Search among crystals of space group Pm for a specified Young's modulus

We sought, among 12 crystals of space group Pm, a crystal with a Young's modulus of 72 GPa, within 7 GPa. The Young's modulus was calculated for one candidate at a time with PET-OMAD-S in UPET. The mean nearest-neighbour distance of each candidate, as known from earlier calculations, is listed in the table below.

```
candidate,mean nearest-neighbour distance (Å)
Sn2Pb2TeSeS2,2.8204
Al8InBSb4As6,2.4516
HfSi3Ge2N8,1.7783
TaW3Mo2B2P2,2.3166
Zn8TeSe3S4,2.3643
Zr2HfIn3C6,2.3148
PdPt3Si4,2.4202
AlIn5B2P8,2.2517
AlGaIn6N8,2.0585
AlIn3Sb2As2,2.6020
Mg2Zn2Te3Se,2.6046
Cu4Bi3SbS8,2.3416
```

The choice of the next candidate draws on earlier results for crystals of space group Pm, in which a larger mean nearest-neighbour distance was mostly accompanied by a lower Young's modulus. The first calculation, for Mg2Zn2Te3Se, yields a Young's modulus of 44 GPa. As the result falls short of the target, we turned to Al8InBSb4As6, whose mean nearest-neighbour distance is smaller (2.4516 Å). The calculated value is 78 GPa. This crystal is therefore the one sought, and the search ends here.